# Matching a target maximum atomic spin moment in Mn3Co3Pt2 (P4mm) through the biaxial strain in the (001) plane

Which biaxial strain in the (001) plane brings the maximum atomic spin moment of Mn3Co3Pt2 (P4mm) to 3.471 μB, give or take 0.005 μB? The calculations below, done with PBE in the unnamed code, settle it. As for the grid, it covers -2, -1, 0, +1 and +2 % and nothing in between, since no other settings could be run.

At +1 %, the first calculation comes out at 3.493 μB. Since the value is too high and a single point gives no direction, I tried 0 % next, which gives 3.473 μB. With that, the target is met within tolerance and no further runs are needed.